## Picking out one of the crystals of space group P31m by its shear modulus

So here's the problem: of 11 crystals of space group P31m, which one has a shear modulus of 36.75 GPa, to within 2.00 GPa? We'll compute the shear modulus one candidate at a time, with GFN1-xTB in tblite.

We can start from what earlier calculations tell us, namely the volume per atom of each candidate:

| candidate | volume per atom (Å³) |
|---|---|
| Ga5InAs3P3 | 23.399 |
| B6As2PN3 | 9.493 |
| YGa3In2N6 | 12.998 |
| Al6As3P2N | 19.614 |
| Cu6Br5Cl | 23.873 |
| Al5GaAs3P3 | 21.668 |
| TaSi5C6 | 11.794 |
| Al5GaP6 | 21.598 |
| Al3Ga2BAs6 | 20.656 |
| Al5GaAs6 | 22.037 |
| In6P5N | 24.937 |

Among crystals of space group P31m, a larger volume per atom has mostly gone with a lower shear modulus in earlier results, so we can use the volume per atom as a guide.

We start with B6As2PN3, and its shear modulus comes out at 139.60 GPa. Too high. We go to a larger volume per atom and take In6P5N, whose volume per atom is 24.937 Å³. That gives 24.90 GPa. If we draw a straight line through the last two points, the target sits at a volume per atom near 23.341 Å³. The closest remaining candidate is Ga5InAs3P3, at 23.399 Å³, which gives 32.79 GPa. Using a straight line through the two latest results, we'd want a volume per atom of about 22.627 Å³. Among those left, Al5GaAs6 is nearest at 22.037 Å³, and its result is 28.59 GPa. Against what the rule of thumb suggests, Al5GaAs6 takes us further from the target, which shows the volume per atom isn't the whole story. Since that's too low, we look for a smaller volume per atom. For Al3Ga2BAs6 the volume per atom is 20.656 Å³, and the result is 34.80 GPa. So this crystal is the match, and the search ends after five runs.